Among 14 crystals of four elements, we look for one with a formation energy of -0.992 eV/atom ± 0.080 eV/atom. Candidates are calculated one by one with PBE in VASP.

Known mean nearest-neighbour distances of the candidates, from earlier calculations:

```
candidate,mean nearest-neighbour distance (Å)
AlInCu2S4 (P-3m1),2.2427
NaYZnN2 (I4mm),2.0214
TiNbAl2Co4 (P4/mmm),2.5504
ScAl2InN4 (P-42m),1.9831
Ca2TaFeO6 (P4/mmm),2.0829
Na4VAlO6 (F222),2.0215
Na3VH6O7 (R3),1.4491
Ga4TeSe2S (Cm),2.5523
ZrNbWN3 (I4mm),2.1718
TaMoCN (P3m1),2.2007
LiPbOF (P4/nmm),2.2725
CoNiRuSi6 (P3m1),2.3377
AlGa2In2Sb5 (R3m),2.7394
Ga3InSb3N (R3m),2.3318
```

Since earlier results for crystals of four elements mostly pair a larger mean nearest-neighbour distance with a higher formation energy, the search is guided by the mean nearest-neighbour distance.

Starting with NaYZnN2, the calculation gives -0.563 eV/atom. The result is above the target. A smaller mean nearest-neighbour distance is needed, so ScAl2InN4 (1.9831 Å) comes next and gives -1.000 eV/atom. This matches the target of -0.992 eV/atom, so this crystal is the one sought. The search ends after two runs.